**Finding a crystal with a given effective hole mass among crystals of space group C2/m**

In this example we search among 11 crystals of space group C2/m. The goal is an effective hole mass of 0.460 mₑ, within 0.100 mₑ. We run LDA calculations in SIESTA, one candidate after another. The crystal structures were relaxed before these calculations. This was done with another method, PBEsol. Earlier calculations give the minimum direct gap of each candidate. The table below lists these values.

```
candidate,minimum direct gap (eV)
YSc3In2N6,0.62
LiNbO3,3.66
Zr3Ti2O10,2.47
Li2ScBiS4,1.72
Rb2GeSe3,1.44
Al2Ga2GeO8,2.92
Y2Si2O7,4.78
Si3GeO8,3.68
Al2Ga2SiO8,3.37
Rb2CaHfSe4,0.93
Al4SiO8,4.51
```

Earlier results for crystals of space group C2/m show a trend. Those with a larger minimum direct gap mostly have a larger effective hole mass. We use this to guide our choice. We start with Al2Ga2SiO8. The calculation gives 3.175 mₑ. This result is too high. So we pick a crystal with a smaller minimum direct gap. We choose Rb2GeSe3, whose minimum direct gap is 1.44 eV. It gives 1.599 mₑ. The target is lower than this. We move to a crystal with a smaller minimum direct gap. That is YSc3In2N6, at 0.62 eV. The result is 0.482 mₑ. This crystal fits. The search is over.